Selecting among films with (010) faces by ionisation energy

The question to be answered is which of 11 films with (010) faces has an ionisation energy of 5.2 eV, within 0.1 eV. The ionisation energy is calculated for one candidate at a time with PBE in GPAW 26.7.0.

The table below lists the band gap of the candidates, taken from earlier calculations.

| candidate | crystal structure | film | band gap (eV) |
|---|---|---|---|
| SiGeO4(010) | Cc | 13.3 Å | 2.658 |
| ZrHfO4(010) | Pc | 15.2 Å | 3.409 |
| Cs2CuAgO2(010) | C2/m | 5.9 Å | 0.923 |
| MgHf2O5(010) | Cmcm | 10.3 Å | 3.578 |
| Ti2SiTe6(010) | C2/m | 3.6 Å | 0.494 |
| AlIn2AsP2(010) | Imm2 | 12.4 Å | 1.212 |
| Cu2GeS3(010) | Cc | 11.3 Å | 0.341 |
| SiGeN2O(010) | Cc | 8.6 Å | 2.253 |
| Na2Te(010) | Pnma | 7.2 Å | 1.616 |
| Mg2CdHgTe4(010) | Cm | 4.7 Å | 2.216 |
| Ga2Se3(010) | – | 12 Å, Se at the surface | 1.294 |

The selection is guided by earlier results for films with (010) faces, in which a larger band gap mostly accompanies a higher ionisation energy.

SiGeN2O(010) is calculated first. The result is 6.6 eV.

A value above the target calls for a crystal with a smaller band gap. The choice falls on AlIn2AsP2(010) (1.212 eV), which yields 5.2 eV.

This crystal meets the target within the tolerance, and no further candidates are examined after two runs.